The goal is an in-plane stress of -0.9 GPa for Si4Ge3Sn3 (Imm2), give or take 0.2 GPa. The question is what biaxial strain in the (001) plane gets there. We use PBEsol calculations in SIESTA 5.4.2 to find out. Runs were possible at a fixed set of settings only. These were -1.5, -0.75, +0.75 and +1.5 %.

The first run is at -1.5 %. It gives -1.7 GPa. It is known that more stretching needs more tensile stress. With the value too low, the search turns to -0.75 %. The result there is -0.8 GPa. That is within the tolerance, and the search ends. The runs suggest, by interpolation, that -0.9 GPa itself is reached at about -0.833 %.